Which of 10 crystals of three elements has a formation energy of −1.4084 eV/atom, to within 0.0900 eV/atom? To find out, the formation energy is calculated for one candidate at a time with MACE-MPA-0+D3(BJ) in MACE 0.3.16. For every candidate, the mean atomic mass is known in advance:

| candidate | structure | mean atomic mass (u) |
|---|---|---|
| Al3GaSe6 | R3 | 62.45 |
| GaIn2P3 | P3m1 | 65.38 |
| CaZrO3 | Cmcm | 35.86 |
| LiAgCl2 | P4/mmm | 46.43 |
| AlGaO3 | Pmn2_1 | 28.94 |
| Li2PtH4 | I4/mmm | 30.43 |
| YAlN2 | P-4m2 | 35.98 |
| Zn3CdO4 | R3m | 46.57 |
| Si2N2O | Cmc2_1 | 20.04 |
| CuAgCl2 | P4/mmm | 60.58 |

Among crystals of three elements, a higher mean atomic mass has usually gone hand in hand with a higher formation energy. That pattern steers the search.

For CuAgCl2, the first crystal calculated, the formation energy is −0.3906 eV/atom. Since the value is above the target, a crystal with a lower mean atomic mass comes next. LiAgCl2, whose mean atomic mass is 46.43 u, yields −1.2558 eV/atom. The last result is too high. Going to a lower mean atomic mass means YAlN2, with 35.98 u, and its result is −1.3227 eV/atom. That settles it: this is the crystal that meets the target of −1.4084 eV/atom.